## Finding the pressure for a set density in MgO (rock salt)

Here, rigid-ion Morse calculations in LAMMPS locate the pressure that gives MgO (rock salt) a density of 3.542 g/cm³ to within 0.006 g/cm³. Only the settings 0, 1.5, 3 and 6 GPa are available for this search.

Starting at 0 GPa, the calculation gives 3.511 g/cm³. So far the result is too low, and pressure raises the density. The next run therefore uses 3 GPa and yields 3.572 g/cm³.

By a linear estimate from the last two runs, the target lies at about 1.5 GPa. At the nearest setting, 1.5 GPa, the result is 3.542 g/cm³. With this result inside the tolerance, the search concludes after three runs.